Aim: the share of As replaced by P that brings the density of AlGa4Sb3As2 (Cm) to 4.92 g/cm³, within 0.01 g/cm³. Method: PBE in the unnamed plane-wave code. My calculations are restricted to the settings 0, 25, 50, 75 and 100 %, so I cannot evaluate any value in between.

The first run, at 0 %, gives 4.99 g/cm³.

25 % is my second choice: the first run sat at one end of the available settings and returned a value that was too high, so the remaining options all lie on one side. The run with 25 % gives 4.92 g/cm³.

This is within the tolerance, so I stop here.